## Progress on adjusting biaxial strain in the (0001) plane to bring the strain normal to the plane of TaMo3Se4S4 (P3m1) to a target value

For TaMo3Se4S4 (P3m1), the task is to tune the biaxial strain in the (0001) plane until the strain normal to the plane is 0.449 %, within 0.080 %. Each setting is calculated with rev-vdW-DF2 in VASP. The available settings are -2, -1, +1 and +2 %, and any answer must come from this list.

A first run at +2 % yields −0.775 %. Our current value was too low. Physics helps here: a crystal that is stretched in a plane usually gets thinner across it. That fixes the side of the next setting, +1 %, and the run there gave −0.406 %. Taking a straight line through the last two runs, we expect the target near −1.3 %. The run at −1 %, the nearest setting available, gives 0.409 %. The value is within the tolerance, and we stopped the search at this point, after three runs in total.